The question here is simple: which biaxial strain in the (100) plane gives HgCl (I4/mmm) a band gap of 3.281 eV, to within 0.005 eV? We answer it step by step with HSE06@PBE calculations in GPAW. Note for beginners: the structures were not relaxed with the same method. That step was done beforehand with r2SCAN+D3(BJ). Runs are possible at -2, -1, 0, +1 and +2 %, and at no other settings in between or beyond these.

The first run, at 0 %, gives 3.262 eV. Since the result is too low and one point tells us nothing about the direction, we add a run at +2 %. This gives 3.195 eV. A linear estimate from the last two runs points to about −0.6 %. The nearest setting we can use is −1 %, and it gives 3.281 eV. This is within the tolerance, so the search ends here.

To sum up, the following table gathers the runs described so far, listed in the order in which they were done.

```
strain (%)  band gap (eV)
0                   3.262
2                   3.195
−1                  3.281
```